We have 15 crystals that contain rubidium and want one with a maximum zone-centre phonon frequency without LO shift of 797 cm⁻¹, give or take 20 cm⁻¹. The maximum zone-centre phonon frequency without LO shift is obtained from LDA calculations in VASP, for one candidate after another.

For reference, the table below lists the volume per atom of every candidate, taken from earlier calculations.

```
candidate	volume per atom (Å³)
RbScO2 (R-3m)	13.934
RbBr (CsCl type)	31.337
RbKGe2O3 (R-3m)	18.465
RbPbIBrCl (Pmmm)	39.516
Rb2ICl (R-3m)	38.254
RbKPb2O3 (R-3m)	22.044
Rb2S (antifluorite)	35.621
Cs2RbBiF6 (Fm-3m)	21.852
RbF (rock salt)	20.430
Rb3ICl2 (P-6m2)	36.199
Rb2CdSe2O6 (R-3m)	16.167
RbKSn2O3 (R-3m)	20.814
Rb2PdTe2 (Immm)	32.672
RbZn2Al2 (I4/mmm)	21.808
Cs2RbYF6 (Fm-3m)	20.694
```

The choice is guided by what earlier results show for crystals that contain rubidium, namely that a larger volume per atom mostly comes with a lower maximum zone-centre phonon frequency without LO shift.

Our first choice is RbKGe2O3. Its maximum zone-centre phonon frequency without LO shift is 733 cm⁻¹.

Too low. The next candidate, Rb2CdSe2O6, has a smaller volume per atom (16.167 Å³) and gives 808 cm⁻¹.

Since the result lies within the tolerance, this is the crystal sought and no further candidates need checking.